## Finding the biaxial strain in the (001) plane that gives Hf2VAlO8 (I-4) a chosen minimum direct gap

For Hf2VAlO8 (I-4), I searched for the biaxial strain in the (001) plane that gives a minimum direct gap of 1.73 eV within 0.01 eV, using calculations with PBE in GPAW. Runs were possible only at 0, +1.2, +2.4 and +3.6 %, so I had to choose from these values.

I began with a run at 0 %, which gave 1.79 eV. The starting setting was already at the limit of the range, and the value was too high, so only one direction was left to search. The run with +1.2 % gave 1.75 eV.

To go further in the same direction, I ran +2.4 % next and obtained 1.70 eV. Neither +1.2 % nor +2.4 % gives a result within the tolerance of the target, although the target of 1.73 eV lies between their results and the two settings are neighbours. The best I could get was 1.75 eV with +1.2 %. A straight line between the two results reaches the target at roughly +1.7 %.